The search covers 9 crystals that contain zinc and seeks a minimum direct gap of 1.1 eV, within 0.1 eV. The minimum direct gap of each candidate is calculated separately with PBEsol in SIESTA.

Earlier calculations give the mean nearest-neighbour distance of each candidate, listed in the following table.

```
candidate           mean nearest-neighbour distance (Å)
LiZnAgS2 (I-4m2)                                  2.509
Mg2Zn5CdSe8 (R3m)                                 2.491
ZnPb4Se5 (I-4m2)                                  2.822
MgZn2Be2O5 (Cm)                                   1.766
MgZnCdSe3 (P3m1)                                  2.532
Mg2ZnCdO4 (Pm)                                    1.996
ZnCdHg2Te4 (P-42m)                                2.699
K2ZrZnO4 (F-43m)                                  2.358
K2ZnH4 (I4/mmm)                                   2.093
```

For crystals that contain zinc, earlier results indicate that the mean nearest-neighbour distance and the minimum direct gap mostly move in opposite directions: a larger mean nearest-neighbour distance tends to accompany a smaller value of minimum direct gap. The choice of candidates follows this.

The first candidate is ZnCdHg2Te4, with a minimum direct gap of 0.3 eV.

This result is too low, so the next candidate has a smaller mean nearest-neighbour distance: K2ZrZnO4, with 2.358 Å. It gives 2.1 eV.

The last two results, joined by a straight line, point to a mean nearest-neighbour distance of about 2.547 Å. MgZnCdSe3, with 2.532 Å, is the closest remaining candidate and gives 1.1 eV.

This is the crystal that was looked for, and the search ends.